**Candidate search for a given minimum direct gap among crystals of space group Pmn2_1**

Which of 8 crystals of space group Pmn2_1 has a minimum direct gap of 1.9 eV, within 0.2 eV? The minimum direct gap is calculated with B3LYP in VASP 6.6.1 for one candidate at a time. All crystal structures come from a prior relaxation with PBEsol.

Candidates, with mean atomic mass as already known:

```json
[
  {"candidate": "ScHO2", "mean atomic mass (u)": 19.5},
  {"candidate": "InHO2", "mean atomic mass (u)": 37.0},
  {"candidate": "GaAgHg2S4", "mean atomic mass (u)": 88.4},
  {"candidate": "FeTeSe", "mean atomic mass (u)": 87.5},
  {"candidate": "AlHO2", "mean atomic mass (u)": 15.0},
  {"candidate": "AlInAsP", "mean atomic mass (u)": 61.9},
  {"candidate": "GaHO2", "mean atomic mass (u)": 25.7},
  {"candidate": "GaCd2AgS4", "mean atomic mass (u)": 66.3}
]
```

Earlier results for crystals of space group Pmn2_1 show that those with a higher mean atomic mass mostly have a smaller minimum direct gap. This guides the choice of candidates. Starting with InHO2, the calculation gives 4.0 eV. A candidate with a higher mean atomic mass should bring the value down. The next one is AlInAsP, whose mean atomic mass is 61.9 u, and it gives 2.1 eV. This crystal satisfies the search for 1.9 eV. Total: two runs.